The question is which strain along [110] under uniaxial stress brings the magnetocrystalline anisotropy per volume of AlFe3 (Fm-3m) to -0.11 MJ/m³, within 0.02 MJ/m³. Calculations with PBEsol in VASP 6.6.1 answer it. Runs are possible only at -0.75, 0, +0.75 and +1.5 %.

Run one is at 0 %. It gives 0.00 MJ/m³.

The result lies above the target. With one point, the trend is unknown. The next run, at -0.75 %, gives -0.10 MJ/m³.

The value falls inside the tolerance. The search took two runs in all.